Calculations with PBEsol in VASP are made one candidate at a time, to find which of 9 crystals of space group I4/mmm that contain gold has a Grüneisen parameter of 2.34, within 0.03.

Each candidate's shear modulus has been calculated before, and the values are listed below.

| candidate | shear modulus (GPa) |
|---|---|
| Au2Sn | 24 |
| CuAuSn | 34 |
| AuPdSn | 29 |
| ZrAu2 | 36 |
| YAu2 | 43 |
| Hf2Au | 62 |
| InAu2 | 19 |
| HfAu2 | 40 |
| SrAu2Si2 | 45 |

A useful pattern holds for crystals of space group I4/mmm that contain gold in earlier results: a higher shear modulus mostly comes with a smaller Grüneisen parameter. The search starts with Hf2Au, which gives 1.85. Below the target, then. Next in line is SrAu2Si2, chosen for its lower shear modulus of 45 GPa, and it gives 2.23. A straight line through the last two results puts the target at a shear modulus of about 40 GPa. Of the candidates left, HfAu2 comes nearest (40 GPa), and it gives 2.33. That matches the target of 2.34, so this crystal is the one sought.